## Matching a wanted elastic constant C33 among crystals that contain silver

This search runs through 9 crystals that contain silver, one PBEsol calculation in the unnamed code at a time, until an elastic constant C33 of 183.57 GPa, within 5.00 GPa, turns up.

The following table collects the formation energy of each candidate, as known from earlier calculations.

| candidate | formation energy (eV/atom) |
|---|---|
| La2CuAg (P4/mmm) | -0.15 |
| ZnAg2GeTe4 (I-4) | -0.12 |
| AgPtBi2 (P-3m1) | -0.15 |
| AlAgSiTe4 (I-4) | -0.19 |
| GaAg2Au (P-6m2) | -0.05 |
| Al2CuAgS4 (I-4) | -0.80 |
| Cu2AgPt (P4mm) | -0.01 |
| CuAgIrRu (P4mm) | 0.16 |
| AlCu2Ag (P4mm) | -0.08 |

Earlier data on crystals that contain silver suggest that the formation energy and the elastic constant C33 rise together: a higher formation energy mostly comes with a higher elastic constant C33. The choice of candidates follows this.

For AlCu2Ag, the first candidate, the calculation returns 138.28 GPa. Since the value lies below the target, we choose CuAgIrRu for its higher formation energy, 0.16 eV/atom. Its result is 254.92 GPa. On a straight line, the target sits at a formation energy around 0.01 eV/atom. We pick Cu2AgPt, whose formation energy of -0.01 eV/atom comes closest, and obtain 180.92 GPa. This crystal fits the target, and the search finishes after three runs.